Problem: which of 13 crystals of space group P-43m has a Debye temperature of 355.80 K, within 7.00 K? We calculate the Debye temperature one candidate at a time, with PET-OMAD-S in UPET 0.3.1.

We already have the mean atomic mass for each crystal. It is shown in the table.

| candidate | mean atomic mass (u) |
|---|---|
| Ga3InP4 | 56.0 |
| Mg4Ag4SbAs3 | 72.9 |
| TaCu3Se4 | 85.9 |
| Al3GaSb4 | 79.7 |
| Si4GeSn3 | 67.6 |
| Mg3ZnS4 | 33.3 |
| TaCu3S4 | 62.5 |
| Zn3CuS4 | 48.5 |
| Mg4TeSe3 | 57.7 |
| In4P3N | 70.8 |
| Cu3AsSe4 | 72.7 |
| TaCu3Te4 | 110.2 |
| GaB3N4 | 19.8 |

For crystals of space group P-43m, earlier results link the mean atomic mass to the Debye temperature. A higher mean atomic mass mostly comes with a lower Debye temperature. The search follows this trend. A first calculation for Si4GeSn3 yields a Debye temperature of 303.85 K. This is too low. So we choose a crystal with a lower mean atomic mass: TaCu3S4, with 62.5 u. It gives 264.97 K. With TaCu3S4, the search took a step backwards. The mean atomic mass is evidently not the only influence. We keep searching. We are below the target. We therefore move to a lower mean atomic mass. The candidate Ga3InP4 has 56.0 u and gives 357.21 K. The value 357.21 K for Ga3InP4 lies within the tolerance. So Ga3InP4 is the answer, found after three runs.